This section follows a search through 9 aluminium-doped crystals that contain iron for a substitution energy of -0.8 eV, with a tolerance of 0.1 eV, where each candidate was calculated in turn with r2SCAN in the unnamed code.

Known from earlier work, the distance to the site's neighbours of each candidate appears in the table below.

| candidate | crystal structure | defect | mean distance to neighbours (Å) |
|---|---|---|---|
| Fe2CoGe | F-43m | Al-doped, cell of 32 atoms | 2.477 |
| FeCo2Ge | Heusler | Al-doped, cell of 32 atoms | 2.478 |
| FeNi | P4/mmm | Al-doped, cell of 32 atoms | 2.523 |
| FeNi4Pd2Pt | P4mm | Al-doped, cell of 32 atoms | 2.609 |
| GaFeCo2 | Heusler | Al-doped, cell of 32 atoms | 2.451 |
| Fe | fcc | Al-doped, cell of 27 atoms | 2.574 |
| Fe2B | I4/mcm | Al-doped, cell of 24 atoms | 2.309 |
| FeIr4 | I4/m | Al-doped, cell of 30 atoms | 2.707 |
| FeCoNi2B4 | Pm | Al-doped, cell of 32 atoms | 2.210 |

Since earlier results for aluminium-doped crystals that contain iron mostly pair a larger distance to the site's neighbours with a lower substitution energy, candidates were chosen with this in mind. Starting with Al-doped GaFeCo2, the calculation yields -0.6 eV. Being too high, the result leads to Al-doped Fe2CoGe, a candidate with a larger distance to the site's neighbours of 2.477 Å. Its calculation gives -0.6 eV. To bring the value down, the search moves to a larger distance to the site's neighbours and takes Al-doped FeNi (2.523 Å), which gives -0.8 eV. This is the crystal the search was looking for, so no further candidates were examined.